Which of these 10 crystals that contain ruthenium has a density of states near the Fermi level of 0.84 states/eV per atom, give or take 0.02 states/eV per atom? We work through them one by one with PBE runs in SIESTA 5.4.2. The structures used here were relaxed with PBEsol first.

Known mean atomic mass values for the candidates:

```
candidate  structure  mean atomic mass (u)
Nb2RuC      P6_3/mmc                    75
RuMo         WC type                    99
Sc2RuBiO6         R3                    50
SrCaRuO4        I4mm                    42
HfTiCuRu        P4mm                    98
TiRu          P4/nmm                    74
RuB2        P6_3/mmc                    41
CoPtRuSi6       P3m1                    58
TiRuPb2O6     P4/mmm                    66
Ta3Ru2        P4/mmm                   149
```

Among crystals that contain ruthenium, a higher mean atomic mass mostly goes with a higher density of states near the Fermi level in earlier results. We use that to guide the choice.

Starting with CoPtRuSi6: 0.37 states/eV per atom.

Below target. Next is RuMo, with a higher mean atomic mass (99 u). Result: 0.89 states/eV per atom.

The linear estimate points to a mean atomic mass of about 95 u. Closest among the rest is HfTiCuRu, with 98 u. Result: 0.83 states/eV per atom.

This is the crystal we were looking for, found after three runs.